The Debye temperature of crystals that contain aluminium and the choice of a crystal

The search covers 11 crystals that contain aluminium, with a Debye temperature of 316.03 K, within 20.00 K, as the aim. One candidate at a time is calculated with PET-OMat-S in UPET.

The table gives the known mean atomic mass of each candidate.

```
candidate       structure  mean atomic mass (u)
Ta6AlNi              Pm-3                   146
AlGa2In3As6          P31m                    80
Al3GaB2P6            P31m                    30
AlInAu2O4            R-3m                    75
AlBO3                R-3c                    17
Mn2AlP               P2_1                    42
Al3Ni2Ru           P4/mmm                    50
AlGa5Bi6               Cm                   136
TiV3Al2C2            P3m1                    35
ScAlIn2N4              Pm                    45
Al5Ga6InSb9As3         Cm                    83
```

Since earlier results for crystals that contain aluminium mostly pair a higher mean atomic mass with a lower Debye temperature, the search is steered accordingly.

The first candidate is AlBO3, with a Debye temperature of 983.47 K. Since the result lies above the target, the next candidate should have a higher mean atomic mass. The choice is AlGa5Bi6 (136 u), giving 173.41 K. Since the result is too low, Al5Ga6InSb9As3 is taken next, with its lower mean atomic mass of 83 u. It gives 265.84 K. The last two results, joined by a straight line, point to a mean atomic mass of about 54 u. Of the remaining crystals, Al3Ni2Ru, with 50 u, is closest and gives 527.11 K. A straight line through the last two results puts the target at a mean atomic mass of about 77 u. Of the crystals left, AlInAu2O4 comes nearest, at 75 u, and gives 299.04 K. The crystal sought is thus found, its value meeting the target of 316.03 K within the tolerance.